# Finding the strain along [0001] under uniaxial stress that gives Si5Ge4C (R3m) a target uniaxial stress

We look for the strain along [0001] under uniaxial stress at which Si5Ge4C (R3m) has a uniaxial stress of 1.0 GPa, within 0.3 GPa, using MACE-MPA-0 calculations in MACE 0.3.16. Calculations are available only at the following settings: -2, -1, +1 and +2 %.

The search begins at -2 %, with a result of -2.6 GPa. So far the result is too low. It is known that more stretching needs more tensile stress. The search therefore continues with -1 % and obtains -1.3 GPa. Drawing a straight line through the last two results puts the target near +0.8 %. At the nearest setting, +1 %, the result is 1.2 GPa. That falls within the tolerance, which ends the search. It took three runs in total.